# Finding a crystal with a set transverse speed of sound among crystals of space group Im-3m

Target: a transverse speed of sound of 2.639 km/s, within 0.050 km/s. Candidates: 11 crystals of space group Im-3m. Each is calculated in turn with PET-OMat-S in UPET.

Input data: the volume per atom of each candidate, from earlier calculations.

```
candidate,volume per atom (Å³)
TiAl3Ni4,12.44
Al4Co3Rh,12.15
Al4NiRu3,13.18
V3Mo5,14.83
Al3GaCo4,11.67
Ti4Ir7Ge6,15.47
Al4Ni3Ru,12.44
HfV3Co4,13.14
CoW7,15.62
Li4Pt,19.62
Ga4FeIr3,13.77
```

For crystals of space group Im-3m, earlier results link the volume per atom to the transverse speed of sound. A larger volume per atom mostly means a lower transverse speed of sound. Candidates are chosen accordingly.

The search starts with TiAl3Ni4. The calculated transverse speed of sound is 3.192 km/s. The value lies above the target. So the next candidate should have a larger volume per atom. V3Mo5 is chosen, at 14.83 Å³. Its result is 2.845 km/s. A straight line through the last two results puts the target at a volume per atom of about 16.25 Å³. Among those left, CoW7 comes nearest, at 15.62 Å³. It gives 2.611 km/s. This is the crystal looked for. The search concludes.